I have 12 crystals of space group Pm to choose from, and I want one with an effective electron mass of 0.315 mₑ within 0.020 mₑ. I compute the effective electron mass for one candidate at a time, with r2SCAN in VASP. Before choosing, I collected the band gap of each candidate from earlier calculations, as shown in the following table.

| candidate | band gap (eV) |
|---|---|
| Hf3Ge3N8 | 1.8 |
| Sc2AlIn3N6 | 2.2 |
| YInO3 | 2.6 |
| Zn2Hg2Se3S | 0.4 |
| Bi4Se4I3Cl | 1.8 |
| AlGa2In3P6 | 1.6 |
| Zr2HfSiO8 | 3.3 |
| ZrHfSn2O8 | 3.6 |
| Si2SnPbO8 | 1.4 |
| Sc2ZnSnN4 | 1.2 |
| Na2AsPH8O10 | 5.0 |
| Be7HgTe8 | 1.4 |

I used a trend from earlier results for crystals of space group Pm. Those with a larger band gap mostly also have a larger effective electron mass.

1. The first calculation, for Zn2Hg2Se3S, gives 0.055 mₑ.
2. The value is too low. So the next pick is Sc2AlIn3N6, whose band gap is larger, at 2.2 eV. It gives 0.412 mₑ.
3. Drawing a straight line through the two latest results suggests a band gap of roughly 1.7 eV. The closest remaining crystal is AlGa2In3P6, at 1.6 eV, which yields 0.134 mₑ.
4. The value is below the target. I therefore chose Hf3Ge3N8, with its larger band gap of 1.8 eV, and got 0.304 mₑ.

This crystal is the one that matches the target of 0.315 mₑ, so the search is complete.